The aim is to find the biaxial strain in the (110) plane at which BeO (P4_2/mnm) has a density of 2.83 g/cm³, within 0.01 g/cm³. Method: MACE-MPA-0 in MACE. Runs are possible only at the following settings: 0, +1.5, +3 and +4.5 %.

At 0 % the result is 2.87 g/cm³. The current value is too high. It is known that stretching a crystal usually lowers its density. This points to +3 %, and the run there gives 2.75 g/cm³. A linear estimate from the last two runs puts the target near +1.0 %. The closest setting, +1.5 %, gives 2.81 g/cm³. No available setting reaches 2.83 g/cm³ within the tolerance. The results for 0 % and +1.5 %, which are neighbours, enclose it. Of these, +1.5 % is closer, giving 2.81 g/cm³. Drawing a straight line between them, the target is met near +1.0 %.

All runs described above are collected here in the order of execution.

| strain (%) | density (g/cm³) |
|---|---|
| 0 | 2.87 |
| 3 | 2.75 |
| 1.5 | 2.81 |